**Finding a target volume per atom among crystals of space group Imm2**

Which of 9 crystals of space group Imm2 has a volume per atom of 9.9 Å³, within 0.8 Å³? This is answered by calculating the volume per atom of one candidate at a time, with PBE in GPAW. For every candidate, the mean atomic mass is already known. It is given in the following table.

| candidate | mean atomic mass (u) |
|---|---|
| Na2Bi2Te3Se | 116 |
| Ga2InAs3 | 80 |
| Al3As2P | 44 |
| In3SbAsP | 95 |
| Mg2Zn2SiGeO8 | 29 |
| Ta4Nb4P7C | 83 |
| GeSb2Te3Se | 111 |
| Ge5C | 63 |
| BaSrRu2O6 | 52 |

Within crystals of space group Imm2, previous results show a link between the two properties: a higher mean atomic mass mostly means a larger volume per atom. The next candidate is chosen with this in mind.

1. First, Al3As2P is calculated. Its volume per atom is 22.7 Å³.
2. Too high, so the next choice is Mg2Zn2SiGeO8, whose mean atomic mass is lower (29 u). The result is 10.3 Å³.

With this result the search is complete. It took two runs in total.